### Selecting a crystal with a prescribed electron affinity from films that contain arsenic

The task is to identify which of 12 films that contain arsenic reaches an electron affinity of 3.67 eV within 0.03 eV. Calculations with AM05 in SIESTA treat one candidate at a time. Before these calculations, all structures were relaxed with PBE. The following table reports the band gap of each candidate from earlier calculations.

| candidate | crystal structure | film | band gap (eV) |
|---|---|---|---|
| Ga3B2SbAs4(11-20) | R3m | 7.7 Å | 0.9 |
| Ga3AlAs4(010) | Cm | 4.1 Å | 1.8 |
| Al4SbAs2P(11-20) | R3m | 4.1 Å | 1.9 |
| CsVAs2Te7(100) | C2 | 5.3 Å | 0.3 |
| Al2GaAs2P(010) | Imm2 | 12.0 Å | 1.1 |
| AlGa2InAs4(11-20) | R3m | 6.2 Å | 0.4 |
| AlGaSbAs(11-20) | R3m | 4.2 Å | 1.6 |
| GaInAsP(010) | Pmc2_1 | 7.2 Å | 1.2 |
| Al5As3P2(11-20) | R3m | 4.0 Å | 2.1 |
| In5AsN4(100) | Imm2 | 5.5 Å | 0.5 |
| In3As2P(11-20) | P3m1 | 6.5 Å | 0.6 |
| Ga3SbAs2(010) | Imm2 | 18.8 Å | 0.4 |

Within films that contain arsenic, earlier results link a larger band gap to a smaller value of electron affinity in most cases. The candidates are chosen accordingly.

The first candidate is CsVAs2Te7(100), with an electron affinity of 4.31 eV.

Because the result is too high, GaInAsP(010) is calculated next. Its band gap of 1.2 eV is larger, and it yields 3.65 eV.

With this result the search for a crystal matching 3.67 eV is complete.